## Screening of crystals of space group R-3m for a given density

This report covers a search among 12 crystals of space group R-3m for a density of 7.457 g/cm³ within 0.200 g/cm³. Each candidate is calculated separately with SevenNet-0 in SevenNet. The known mean atomic mass of each candidate is listed below.

| candidate | mean atomic mass (u) |
|---|---|
| NaAg4Sn2 | 99 |
| CuSbF4 | 44 |
| NaTiO2 | 26 |
| Al4AsP3 | 34 |
| CuBiTe2 | 132 |
| Cs2Ga2SO3 | 61 |
| Mg6ZnSe7 | 55 |
| SiSn | 73 |
| Bi | 209 |
| Al2Ru5 | 80 |
| Zr3TiO8 | 37 |
| Sn4BiSb3O14 | 58 |

In earlier results for crystals of space group R-3m, mean atomic masses and densities mostly moved in the same direction: a higher mean atomic mass, a higher density. This trend guides the selection here.

1. First candidate: Sn4BiSb3O14. Calculated density: 7.002 g/cm³.
2. This is too low, so a crystal with a higher mean atomic mass is next: SiSn, with 73 u. It gives 4.410 g/cm³.
3. The result for SiSn moved away from the target, against the rule of thumb. Mean atomic mass is therefore not the only factor. The search continues. Since the result is below target, CuBiTe2 is chosen for its higher mean atomic mass of 132 u. It gives 8.085 g/cm³.
4. Too high. Moving to a lower mean atomic mass, NaAg4Sn2 (99 u) is calculated and yields 7.450 g/cm³.

This is the crystal that was looked for, and the search ends.